## Finding the biaxial strain in the (010) plane at which Si3SnO8 (C2/m) reaches the wanted mean nearest-neighbour distance

We look for the biaxial strain in the (010) plane at which Si3SnO8 (C2/m) has a mean nearest-neighbour distance of 1.788 Å, within 0.003 Å. All runs use rigid-ion Morse in LAMMPS. Calculations can be run at -3, -2, -1 and 0 % and at no other settings.

At 0 %, the first run gives 1.810 Å. So far the result is too high, and stretching a crystal usually moves its atoms apart. The search therefore moves to -2 %, giving 1.764 Å. The last two runs, joined by a straight line, point to about -1.0 %. The nearest setting available is -1 %, which gives 1.787 Å. This is close enough to the target, and the search ends after three runs.